This section looks for the strain along [010] under uniaxial stress that brings the volume per atom of TaNb2Al7Ni2 (Cm) to 14.680 Å³ within 0.030 Å³. Each run is a PBEsol calculation in GPAW. The available settings are -3, -1.5, 0, +1.5 and +3 %. Nothing in between can be computed.

Starting at 0 %, we obtain 14.918 Å³. The result so far is too high. Since stretching a crystal usually gives it more volume, the next run uses -3 %, which gives 14.659 Å³. That falls within the tolerance, so the search is finished. For the record, interpolation between runs gives about -2.76 % for exactly 14.680 Å³.